Using UPET 0.3.1 at the PET-OMat-S level, I search for the biaxial strain in the (110) plane that brings the volume per atom of LaZn (CsCl type) to 26.54 Å³, with a tolerance of 0.03 Å³. The settings available to me were -1.5, -1, -0.5 and 0 %, and I have no results in between.

At −0.5 %, the first calculation yields 26.39 Å³. At this point my result was too low. It is known that stretching a crystal usually gives it more volume, so the next setting I chose was 0 %, and it yielded 26.56 Å³. This matches the target of 26.54 Å³ within the tolerance, so I stopped the search after two runs.